Which of 13 crystals that contain potassium has a band gap within 0.10 eV of 0.45 eV? Candidates are calculated one by one with LDA in GPAW 26.7.0. The crystal structures were relaxed with PBEsol before these calculations. For each candidate, the mean atomic mass is available in advance:

```
candidate,structure,mean atomic mass (u)
RbK3ZnP2,R3m,47
KLaTiO4,P4/nmm,41
K2Hg2BiSb,P-6m2,135
K5Ba2Sb3,I4/mmm,84
K2Hg2SbAs,P-6m2,113
KLaMg2O4,P4/mmm,36
KLiTa2O6,Cmmm,50
K3NaTe2O6,P-3,41
KPt2Se3,R-3m,111
K2PdBrCl3,Amm2,53
CsKTlAgCl6,P4/nmm,70
KMnSb,P4/nmm,72
KAgO2,Cmcm,45
```

The candidates are crystals that contain potassium. For such crystals that contain potassium, earlier results link a higher mean atomic mass with a smaller band gap in most cases. The choice relies on this link. The search starts with K2PdBrCl3, which gives 1.27 eV. Since the value is above the target, a crystal with a higher mean atomic mass is chosen next. This is K5Ba2Sb3 (84 u), which gives 0.49 eV. This crystal meets the target, which ends the search.